The search covers 11 crystals of space group P4/mmm, with a target formation energy of -1.490 eV/atom and a tolerance of 0.090 eV/atom. Calculations are made with r2SCAN in the unnamed code, one candidate at a time.

For each candidate, the mean nearest-neighbour distance from previous calculations is shown in the table below.

| candidate | mean nearest-neighbour distance (Å) |
|---|---|
| ZnAl7 | 2.8094 |
| SrLiO2 | 2.1204 |
| AlRuBi2O6 | 2.0513 |
| ScNbSn2O6 | 2.1335 |
| ZrHfZn2O6 | 2.1856 |
| La2CuAg | 3.1896 |
| TiAl | 2.8146 |
| Zn2CuAg | 2.5798 |
| KLaNb2O6 | 2.1703 |
| NiPdSn4 | 2.7305 |
| TaCo2Cu | 2.5287 |

For crystals of space group P4/mmm, earlier calculations indicate that the formation energy is mostly higher where the mean nearest-neighbour distance is larger. Candidates are selected with this in mind.

A formation energy of -0.023 eV/atom is obtained for TaCo2Cu, the first candidate. The result is too high. AlRuBi2O6, whose mean nearest-neighbour distance is smaller at 2.0513 Å, follows and gives -1.470 eV/atom. The crystal sought is thus identified after two runs.